Determination of the pressure at which WMo3Se2S6 (Imm2) reaches a target effective hole mass

Objective: find the pressure at which the effective hole mass of WMo3Se2S6 (Imm2) reaches 0.754 mₑ within 0.004 mₑ. Each run is an r2SCAN+rVV10 calculation in VASP 6.6.1. Runs are available only at the following settings: 0, 0.5, 1 and 2 GPa.

At 2 GPa, the calculated value is 0.700 mₑ.

Run 1 was made at an extreme setting, and its result was too low. The search therefore continues on one side only, with 0.5 GPa. Result: 0.754 mₑ. The result agrees with the target of 0.754 mₑ within the tolerance. The search is complete after two runs.